**Dependence of the mean nearest-neighbour distance of Sr2ZrRuO6 (I4/m) on the biaxial strain in the (001) plane**

At what biaxial strain in the (001) plane does the mean nearest-neighbour distance of Sr2ZrRuO6 (I4/m) come to 2.117 Å, within 0.001 Å? To find out, calculations were run with PBEsol in Quantum ESPRESSO. Calculations are available only at the settings 0, +1.2, +2.4 and +3.6 %.

At 0 %, the first calculation yields 2.109 Å.

It is established that stretching a crystal usually moves its atoms apart. Since the value so far is too low, the search moved to +2.4 %, where the calculation gave 2.125 Å.

From the last two runs, a linear estimate puts the target at roughly +1.2 %. At +1.2 %, the nearest setting available, the result is 2.117 Å.

This is close enough to the target of 2.117 Å, and the search stops.